The aim is to find the share of Ni replaced by Zn at which the Debye temperature of TiNi4SiO8 (F-43m) equals 618.5 K to within 1.0 K. Calculations were performed with rigid-ion Morse in LAMMPS 22 Jul 2025. The computed settings are restricted to 25, 50, 75 and 100 %.

At 25 %, the first calculation yields 626.2 K.

A value that is too high at the very end of the range leaves only the settings on one side to be tried, and the search accordingly moved to 50 %, where the result was 618.2 K.

This is within the tolerance, and the search ends after two runs.

Exactly 618.5 K is expected at about 49.1 %, as interpolated between the runs.